Screening films that contain zinc for a target band gap

Out of 13 films that contain zinc, I want one whose band gap comes to 1.790 eV within 0.070 eV. The calculations use PBEsol in GPAW, and I do them for one candidate at a time.

For each candidate, the mean nearest-neighbour distance is known from earlier calculations:

| candidate | crystal structure | film | mean nearest-neighbour distance (Å) |
|---|---|---|---|
| Zn2HgSe3(100) | Imm2 | 6.1 Å | 2.43 |
| NaZnP(100) | P4/nmm | 12.0 Å | 2.58 |
| SrZnTe2(110) | – | 9 Å, Zn at the surface | 2.89 |
| ZnIn4(001) | – | 13 Å, Zn at the surface | 2.88 |
| KZnP(11-20) | P6_3/mmc | 6.1 Å | 2.55 |
| LiZn(110) | CsCl type | 4.3 Å | 2.63 |
| Zn2BeS3(11-20) | P3m1 | 5.5 Å | 2.16 |
| ZnCdTe2(11-20) | R3m | 8.9 Å | 2.64 |
| ZnCdSe2(010) | Cm | 8.3 Å | 2.45 |
| ZnNiSn2(10-10) | – | 7 Å, Sn at the surface | 2.52 |
| ZnTe(10-10) | P6_3mc | 5.0 Å | 2.49 |
| Zn2CdO3(110) | Cmc2_1 | 10.1 Å | 1.96 |
| Zn3SeS2(10-10) | – | 10 Å, Se at the surface | 2.31 |

Earlier results for films that contain zinc show that those with a larger mean nearest-neighbour distance mostly have a smaller band gap. This relation guides the choice among the candidates.

The first calculation, for KZnP(11-20), gives a band gap of 1.099 eV. The value lies below the target, which points to a smaller mean nearest-neighbour distance. The next candidate is Zn3SeS2(10-10), with 2.31 Å, and it yields 1.798 eV. The result meets the target value 1.790 eV, so this is the crystal I was looking for.